Tuning the density of Pd2Ge (P-62m) by share of Ge replaced by Si

For Pd2Ge (P-62m), we look for the share of Ge replaced by Si that gives a density of 10.366 g/cm³ within 0.060 g/cm³, using PBEsol calculations in VASP 6.6.1. We restrict the calculations to the settings 0, 33.3, 66.7 and 100 %, since the setup admits no others.

At 66.7 %, the first calculation yields 9.991 g/cm³.

The result falls short of the target. We test 100 % to learn which way the value moves and get 9.607 g/cm³.

The last two runs define a line that meets the target at roughly 34 %. We take the nearest setting, 33.3 %, and get 10.330 g/cm³.

The value falls within the tolerance. We stop the search.

We collect every run from the steps above in the following table, in the order of execution.

| share replaced (%) | density (g/cm³) |
|---|---|
| 66.7 | 9.991 |
| 100 | 9.607 |
| 33.3 | 10.330 |